For MgHgO2 (R-3m), the Young's modulus is to be brought to 80.30 GPa, within 1.00 GPa, by choice of share of Mg replaced by Ca. Each run is a calculation with PBEsol in the unnamed plane-wave code. Only the following settings are available for calculation: 0, 33.3, 66.7 and 100 %.

First run: 100 %, result 50.96 GPa. The first run lies at a limit of the range, and its result is too low. Only one direction is left. The run at 66.7 % gives 59.46 GPa. Since the last step fell short, 0 % is tried next. The result is 80.60 GPa. The deviation from the target 80.30 GPa is within the tolerance. The search ends here.

The complete sequence of runs is given in the following table.

| share replaced (%) | Young's modulus (GPa) |
|---|---|
| 100 | 50.96 |
| 66.7 | 59.46 |
| 0 | 80.60 |